Finding the pressure that gives Sn3Te2Se (I4/mmm) the wanted lattice parameter c

Here we search for the pressure that gives Sn3Te2Se (I4/mmm) a lattice parameter c of 18.39 Å, within 0.02 Å. Each run is a calculation with mBEEF in VASP 6.6.1. The available settings are 0, 1, 2, 3 and 4 GPa, and runs can only be done at these values.

The first run, at 3 GPa, gives 18.30 Å.

Our result is too low, so we need to move the setting. We know that pressure usually shortens the lattice parameters. That points us to 2 GPa, which gives 18.40 Å.

Good, that lies within the tolerance of the target value. The search ends here.